# Identification of a crystal with a given cohesive energy among crystals that contain boron

One of 11 crystals that contain boron is to be identified whose cohesive energy comes to 4.925 eV/atom, within 0.050 eV/atom. The candidates are calculated in turn with r2SCAN in VASP 6.6.1. Before these calculations, the structures were relaxed with HSE06.

The mean atomic mass of each candidate is already known and is listed in the following table.

```
candidate         mean atomic mass (u)
AlB2SbAs2 (P3m1)                    53
LiAgB2Se4 (I-4)                     57
BAs (wurtzite)                      43
LiAgB2S4 (I-4)                      33
AlB2SbP2 (P3m1)                     39
BP (wurtzite)                       21
B2AsP (Cm)                          32
LiBS2 (I-42d)                       20
B4AsP3 (Cm)                         26
LiAgB2O4 (I-4)                      25
AgBS2 (I-42d)                       46
```

Among crystals that contain boron, a higher mean atomic mass has mostly gone with a lower cohesive energy in earlier results, and the choice is made accordingly.

B4AsP3 is calculated first and gives 5.082 eV/atom.

This is too high, so a crystal with a higher mean atomic mass is taken next: B2AsP, with a mean atomic mass of 32 u. It gives 4.920 eV/atom.

With this result the search among the crystals is complete, after two runs.